The task is to find the biaxial strain in the (100) plane that brings the mean nearest-neighbour distance of GaCuW2O8 (C2/c) to 1.875 Å, within 0.001 Å. Each run is a PET-MAD-S 1.6 calculation in UPET. Runs are available only at -2, -1, 0, +1 and +2 %.

The starting point is −1 %. There the value is 1.871 Å. So far the value is too low. We know that stretching a crystal usually moves its atoms apart. The search therefore moves to +1 %. The result is 1.878 Å.

Fitting a straight line to the last two runs gives about +0.1 %. So the next run is at 0 %. It gives 1.874 Å. At 0 % the result is 1.874 Å, close enough to 1.875 Å. We stop here, after three runs.

The table lists every run described above, in the order in which it was made.

| strain (%) | mean nearest-neighbour distance (Å) |
|---|---|
| −1 | 1.871 |
| 1 | 1.878 |
| 0 | 1.874 |